The target is an in-plane stress of 6.122 GPa for WN (wurtzite), within 1.000 GPa. We calculate with PET-OMat-S in UPET to locate the biaxial strain in the (10-10) plane that gives it. Runs are available at -2.4, -1.2, +1.2 and +2.4 % and at no other setting.

Our first run uses -1.2 % and returns -5.618 GPa. The value so far is too low. Since more stretching needs more tensile stress, the search moves to +2.4 %, which gives 12.938 GPa. Drawing a straight line through the last two results places the target near +1.1 %. We take +1.2 %, the nearest setting we can use, and obtain 6.469 GPa. This falls inside the tolerance, and no further run is needed.